Out of 10 crystals that contain nitrogen, I wanted one whose maximum zone-centre phonon frequency without LO shift came to 597 cm⁻¹ within 9 cm⁻¹. I ran PBE calculations in the unnamed plane-wave code, one candidate after another. For each candidate, the mean nearest-neighbour distance from earlier calculations is shown in the table.

```
candidate	structure	mean nearest-neighbour distance (Å)
NbCrN	P4/nmm	2.07
VW2N3	Amm2	2.14
Sc3AlInN5	R3m	2.22
Al3InN4	Pm	1.93
YScGaN3	Imm2	2.21
GaInSbN	P222_1	2.30
YGa2N3	P-3m1	2.23
CaAg2IN	P4/mmm	2.51
ZrMoN2	R-3m	2.23
Ga3AlN4	Cm	1.94
```

Earlier results for crystals that contain nitrogen showed that those with a larger mean nearest-neighbour distance mostly had a lower maximum zone-centre phonon frequency without LO shift, so I used that to guide the choice.

First I calculated CaAg2IN. Its maximum zone-centre phonon frequency without LO shift was 376 cm⁻¹.

The result was below the target, so the next candidate needed a smaller mean nearest-neighbour distance. I chose VW2N3 (2.14 Å), which gave 601 cm⁻¹.

Since that was close enough to 597 cm⁻¹, this crystal was the one sought.